## Screening films with (101) faces for band gap

Which of 11 films with (101) faces has a band gap of 2.699 eV, within 0.200 eV? The band gap is calculated with r2SCAN+rVV10 in the unnamed plane-wave code, one candidate at a time. Below is the mean nearest-neighbour distance of each candidate, taken from earlier calculations.

```
candidate       crystal structure    film  mean nearest-neighbour distance (Å)
Nb2Ni(101)                 I4/mcm  11.4 Å                                 2.52
CoSn2(101)                 I4/mcm   6.1 Å                                 2.58
HfGeO4(101)                I4_1/a   4.4 Å                                 1.79
Ba3Lu2O6(101)              I4/mmm   8.4 Å                                 2.24
BeO(101)                 P4_2/mnm  11.6 Å                                 1.57
Ba3Sc2O6(101)              I4/mmm  12.1 Å                                 2.19
YVO4(101)                  I4_1/a   4.6 Å                                 1.79
ZrSiO4(101)                I4_1/a  12.9 Å                                 1.72
SrAlGaSe4(101)             P4/nbm  12.0 Å                                 2.46
NiIrSn4(101)               P4/mmm  10.9 Å                                 2.68
NiRuSi4(101)               P4/mmm  15.9 Å                                 2.30
```

Among films with (101) faces, a larger mean nearest-neighbour distance has mostly gone with a smaller band gap in earlier results. The search uses this to pick the next candidate. A first calculation for ZrSiO4(101) yields 4.088 eV. Too high, so the search moves to a larger mean nearest-neighbour distance. YVO4(101), with 1.79 Å, gives 3.856 eV. Linear estimation places the target at a mean nearest-neighbour distance near 2.14 Å. Among the candidates left, Ba3Sc2O6(101) lies nearest, at 2.19 Å, and its result is 2.827 eV. This crystal meets the target of 2.699 eV, so the search stops here.